Step by step: setting the minimum optical phonon frequency of SrCa2F6 (I4/mmm) with the biaxial strain in the (001) plane

For SrCa2F6 (I4/mmm), we want to find the biaxial strain in the (001) plane at which the minimum optical phonon frequency comes to 107.1 cm⁻¹, within 0.6 cm⁻¹. We answer this with calculations using r2SCAN+D3(BJ) in the unnamed plane-wave code. To answer this, we work with a short list of settings: -2, -1, 0, +1 and +2 %. No other settings can be used for the runs.

As a starting point we choose -2 %, and the calculation gives 111.3 cm⁻¹. A value that is too high at an extreme setting narrows the search a good deal: only the settings on one side are left. Following this, we move on to 0 %. The calculation gives 106.8 cm⁻¹. This is within the tolerance, so we stop. In total the search needed two runs. If we want exactly 107.1 cm⁻¹, interpolating between the runs gives a setting of about -0.13 %.